## Finding the biaxial strain in the (100) plane that gives Al2GaN3 (C222) a chosen volume per atom

The question here is at which biaxial strain in the (100) plane the volume per atom of Al2GaN3 (C222) reaches 11.02 Å³, to within 0.01 Å³. We answer it with PBEsol calculations in VASP 6.6.1. Only the settings 0, +1, +2 and +3 % are available for runs.

The first run, at +2 %, gives 10.95 Å³. The value so far is too low. Since stretching a crystal usually gives it more volume, the next run moves to +3 %, which gives 11.02 Å³. That is close enough to the target of 11.02 Å³, and the search stops after two runs.